### Finding the share of Nb replaced by V at which TaNbN2 (P321) reaches a given lattice parameter c

The lattice parameter c of TaNbN2 (P321) should reach 5.591 Å, within 0.008 Å. The share of Nb replaced by V needed for this is found from PBEsol calculations in Quantum ESPRESSO. Calculations are available only at the following settings: 0, 33.3, 66.7 and 100 %.

Starting at 0 %, the value comes out as 5.780 Å.

Because the first setting lay at the limit of the range and the value came out too high, only one side is left to search. The run at 66.7 % gives 5.609 Å.

The last step fell short of the target, so the search continues to 100 %, which gives 5.567 Å.

The search ends without a setting that meets the target. The settings 66.7 % and 100 % are adjacent, and their results enclose 5.591 Å, yet both lie outside the tolerance. Of the two, 66.7 % comes closest with 5.609 Å. Interpolating linearly gives about 81 %.

The complete sequence of runs is summarised below.

```
share replaced (%)	c (Å)
0	5.780
66.7	5.609
100	5.567
```